Locating the strain along [11-20] under uniaxial stress at which SiO2 (P6_422) reaches a set transverse strain

At which strain along [11-20] under uniaxial stress does the transverse strain of SiO2 (P6_422) reach 0.33 %, within 0.03 %? We answer this with Tersoff calculations in LAMMPS 22 Jul 2025. The setting can take the values -1, -0.5, +0.5 and +1 %, and runs at intermediate settings are not possible.

The first run, at +0.5 %, gives -0.17 %. The current result is too low, and a crystal that is stretched in one direction usually shrinks across it. The search accordingly continues with -0.5 % and obtains 0.17 %. Drawing a straight line through the last two points gives about -0.97 %. The nearest setting we can use, -1 %, yields 0.35 %. With this, the target is met and the search is complete.

The runs from this report are summarised below in the order they were made.

| strain (%) | transverse strain (%) |
|---|---|
| 0.5 | -0.17 |
| -0.5 | 0.17 |
| -1 | 0.35 |